# Search among films with (11-20) faces for a specified ionisation energy

Among 13 films with (11-20) faces, one is sought whose ionisation energy equals 4.931 eV to within 0.100 eV. Calculations with revPBE in SIESTA are made for a single candidate at a time. The crystal structures were relaxed beforehand with PBE, a different method from the one used for the values here. The band gap of each candidate is known from earlier calculations and is listed below.

```
candidate,crystal structure,film,band gap (eV)
NaNbO2(11-20),P6_3/mmc,7.4 Å,0.15
ScAlMgO4(11-20),R3m,6.5 Å,3.88
AlGaIn2Sb4(11-20),R3m,11.4 Å,0.69
BaCaGa4P4(11-20),P-3m1,3.9 Å,0.80
B2PN(11-20),R3m,5.8 Å,1.21
Al2Ga3P5(11-20),R3m,5.8 Å,0.56
AlGa2Sb2As(11-20),P3m1,8.6 Å,0.94
Al4InSb5(11-20),R3m,4.5 Å,1.48
Li2TaNbO6(11-20),R-3,7.8 Å,2.66
CaAl2SiPb(11-20),P3m1,8.7 Å,0.23
Al4SbAsP2(11-20),R3m,8.1 Å,0.95
SiGe3(11-20),P3m1,"10.0 Å, H-capped",1.31
YScInN3(11-20),P3m1,10.1 Å,1.07
```

Among films with (11-20) faces, a larger band gap has mostly gone with a higher ionisation energy in earlier results. This trend is used to choose which candidate to try.

The search starts with AlGaIn2Sb4(11-20), which gives 4.412 eV. With the value below the target, a candidate with a larger band gap is needed, and YScInN3(11-20) (1.07 eV) gives 3.217 eV. The result for YScInN3(11-20) moved away from the target, against the rule of thumb, so the band gap is evidently not the only factor. The search continues. Since the result is below the target, Al4InSb5(11-20) is chosen next for its larger band gap of 1.48 eV. Its result is 4.845 eV. This is the crystal that was sought, and the search ends here.